Search over biaxial strain in the (001) plane for the density of PbZrO3 (Amm2)

At which biaxial strain in the (001) plane does the density of PbZrO3 (Amm2) reach 8.05 g/cm³, within 0.01 g/cm³? Calculations with PBEsol in VASP answer this. The data set covers -1.6, -0.8, 0, +0.8 and +1.6 % and no other settings.

The search begins at 0 %, with a result of 7.95 g/cm³. So far the result is too low. We know that stretching a crystal usually lowers its density. This points to −1.6 %, which gives 8.08 g/cm³. The runs at −1.6 % and 0 % are on either side of the target. A run at −0.8 % in between gives 8.01 g/cm³. No setting meets the target. −1.6 % and −0.8 % are neighbours, and the target of 8.05 g/cm³ lies between their results. Neither result is within the tolerance. The closest is −1.6 %, with 8.08 g/cm³. A straight line between the two results reaches 8.05 g/cm³ at about −1.26 %.